Among 12 films with (10-11) faces, one with a surface energy of 0.27 J/m², within 0.05 J/m², is to be found. Candidates are calculated one by one with PBE in Quantum ESPRESSO 7.5. The table below lists the mean nearest-neighbour distance for each candidate, taken from earlier calculations.

| candidate | crystal structure | film | mean nearest-neighbour distance (Å) |
|---|---|---|---|
| Cu3Pd2(10-11) | R-3m | 9.3 Å | 2.53 |
| GeSb2Te4(10-11) | R-3m | 7.5 Å | 2.84 |
| SrAl2Si2(10-11) | P-3m1 | 9.8 Å | 2.61 |
| In2O3(10-11) | R-3c | 4.6 Å | 2.09 |
| Li6TeO6(10-11) | R-3 | 10.0 Å | 1.92 |
| Rh(10-11) | hcp | 6.2 Å | 2.65 |
| Bi(10-11) | R-3m | 11.3 Å | 3.13 |
| LaI3(10-11) | P6_3/m | 8.0 Å | 3.13 |
| CaAl2Ge2(10-11) | P-3m1 | 6.5 Å | 2.60 |
| In2Ag(10-11) | P-3m1 | 8.1 Å | 2.86 |
| AgAu(10-11) | R-3m | 10.1 Å | 2.87 |
| Li2HfN2(10-11) | P-3m1 | 5.0 Å | 2.04 |

Since earlier results for films with (10-11) faces show the surface energy mostly falling as the mean nearest-neighbour distance rises, we choose candidates with this in mind.

Our first choice is CaAl2Ge2(10-11), which gives 0.88 J/m². The result is above the target. The next candidate should have a larger mean nearest-neighbour distance, so we take Bi(10-11) (3.13 Å) and obtain 0.27 J/m². That matches the target of 0.27 J/m², and the search is complete.